Among 11 crystals of space group P6_3mc, I searched for one with an elastic constant C33 of 265 GPa, within 9 GPa. The calculations used SevenNet-l3i5+D3(BJ) in SevenNet 0.13.0, one candidate per run. The formation energy of every candidate is already known from earlier calculations. I have listed them below.

| candidate | formation energy (eV/atom) |
|---|---|
| GaInSe2 | -0.4938 |
| In2TeSe | -0.3705 |
| TiSiC2 | -0.1093 |
| Ga2InSb3 | -0.0518 |
| Ga2InP3 | -0.2919 |
| MgHgSe2 | -0.6659 |
| SiC | -0.3146 |
| Ga2InAs3 | -0.2354 |
| HgCdSe2 | -0.3575 |
| GaInS2 | -0.6338 |
| HfSiC2 | -0.0270 |

For crystals of space group P6_3mc, earlier results link the two properties. Those with a higher formation energy mostly have a higher elastic constant C33. I picked candidates on that basis.

1. Ga2InAs3 came first. Its elastic constant C33 is 104 GPa.
2. The value is too low. Next came Ga2InSb3, with a higher formation energy of -0.0518 eV/atom. That gives 69 GPa.
3. Ga2InSb3 took the result further from the target. That shows the formation energy is only a rough guide. Since the value falls short, a candidate with a higher formation energy comes next. That is HfSiC2 (-0.0270 eV/atom), which gives 269 GPa.

That settles it, after three runs in total.